Determination of the pressure at which CaCrO4 (I4_1/amd) attains a target volume per atom

The aim is to find the pressure at which the volume per atom of CaCrO4 (I4_1/amd) equals 13.1 Å³ to within 0.1 Å³. Calculations were performed with PBEsol in VASP. The computed settings are restricted to 0, 2.5, 5 and 10 GPa.

Starting at 0 GPa, the calculation gives 13.5 Å³. It is known that pressure lowers the volume per atom. As the value so far is too high, the next run used 2.5 GPa and yielded 13.1 Å³. The deviation from the target of 13.1 Å³ is within the tolerance, and the search ends after two runs.